Sought here is the share of Ga replaced by In that gives GaS (R-3m) a mean nearest-neighbour distance of 2.4671 Å within 0.0100 Å. The values come from rev-vdW-DF2 in VASP. Sampling is restricted to 0, 25, 50, 75 and 100 %, with nothing in between.

First run: 50 %, giving 2.3900 Å. Since the value is too low and a single run cannot tell the direction, 25 % is tried next, giving 2.3740 Å. On the other side, at 75 %, the value is 2.4679 Å, after the last step went the wrong way. The target of 2.4671 Å is met within the tolerance, and the search is complete after three runs.